Which of 11 sheets that contain tellurium has an electron affinity of 4.34 eV, within 0.03 eV? This is answered by calculating the electron affinity of one candidate at a time, with PBE in GPAW 26.7.0. The geometries were not relaxed with the method used for the values here, but with rev-vdW-DF2. Previous calculations provide the band gap of each candidate. They are summarised in the table below.

```
candidate	form	band gap (eV)
GeSnSb4Te8	2 layers	0.402
GeBi2Te4	parallel, Te over a deeper Te	0.696
GaTe	3 layers	0.686
Sb4Te3Se3	single layer	0.652
WMoTe4	single layer	1.109
SnBiSbTe4	2 layers	0.428
PbSb2Te4	parallel, Te over Sb	0.501
WTe2	4 layers	0.919
SnSb2Te4	parallel, Te over a deeper Te	0.346
VTe2	single layer	0.242
CdPTe3	single layer	0.734
```

Within sheets that contain tellurium, previous results show an opposite trend between the two properties: as the band gap increases, the electron affinity mostly decreases. The next candidate is chosen with this in mind. The first candidate is Sb4Te3Se3, and its electron affinity comes out as 4.29 eV. Too low, so the next choice is PbSb2Te4, whose band gap is smaller (0.501 eV). The result is 4.30 eV. The last result is too low, so a crystal with a smaller band gap is next: SnBiSbTe4, whose band gap is 0.428 eV. It gives 4.34 eV. This crystal fits the search, and no further candidates are needed.